Goal: a mean nearest-neighbour distance of 1.787 Å for Si3Ge3N8 (P-6), within 0.002 Å, by adjusting the biaxial strain in the (0001) plane. Calculations: SevenNet-l3i5, SevenNet 0.13.0. The only settings available for runs are -2, -1, 0, +1 and +2 %.

Starting at 0 %, I get 1.777 Å.

The result so far is too low. Since stretching a crystal usually moves its atoms apart, I moved to +1 %, which gives 1.786 Å. This lies within the tolerance, which ends the search after two runs.